### Adjusting the pressure to set the lattice parameter c of YSc2N3 (P-3m1)

We sought the pressure at which the lattice parameter c of YSc2N3 (P-3m1) reaches 16.11 Å, within 0.02 Å, using PBE calculations in VASP. Runs can be carried out only at 0, 3, 6 and 12 GPa, with no intermediate settings.

At 3 GPa, the initial run returns 16.02 Å. It is known that pressure usually shortens the lattice parameters. As the value reached so far is too low, the search moves to the side this points to, where 0 GPa gives 16.11 Å. The result lies close enough to 16.11 Å to fall within the tolerance, and no further runs are needed.